## Screening of films that contain magnesium by minimum direct gap

We search 10 films that contain magnesium for a minimum direct gap of 2.749 eV, within 0.060 eV, calculating one candidate at a time with PBE in VASP. The table below lists the mean nearest-neighbour distance of each candidate from earlier calculations.

| candidate | crystal structure | film | mean nearest-neighbour distance (Å) |
|---|---|---|---|
| MgZnF4(010) | Cmmm | 13.5 Å | 1.995 |
| MgTe(10-10) | P6_3mc | 12.0 Å | 2.747 |
| Mg2Zn2HgTe5(11-20) | R3m | 9.0 Å | 2.702 |
| Mg4ZnO5(001) | Immm | 15.1 Å | 2.079 |
| MgC2(001) | I4/mmm | 8.4 Å | 1.573 |
| MgSnTeC(11-20) | R3m | 3.9 Å | 2.249 |
| Na2MgPb(10-10) | P6_3/mmc | 4.5 Å | 2.955 |
| MgZnO2(010) | Cm | 8.3 Å | 1.941 |
| Mg3Si3S2O7(001) | – | 7 Å, S at the surface | 1.879 |
| Mg2BeCd2Te5(11-20) | R3m | 6.8 Å | 2.681 |

For films that contain magnesium, earlier results indicate that the minimum direct gap is mostly smaller where the mean nearest-neighbour distance is larger. The choice of candidates follows this. A first calculation for Mg2BeCd2Te5(11-20) gives 1.899 eV. Being below the target, this calls for a smaller mean nearest-neighbour distance. MgSnTeC(11-20), at 2.249 Å, gives 1.305 eV. MgSnTeC(11-20) does not follow the expected trend: its result moved away from the target. Other factors besides the mean nearest-neighbour distance matter, and further candidates are calculated. Being below the target, this calls for a smaller mean nearest-neighbour distance. MgC2(001), at 1.573 Å, gives 2.766 eV. This crystal meets the target of 2.749 eV within the tolerance, and the search stops.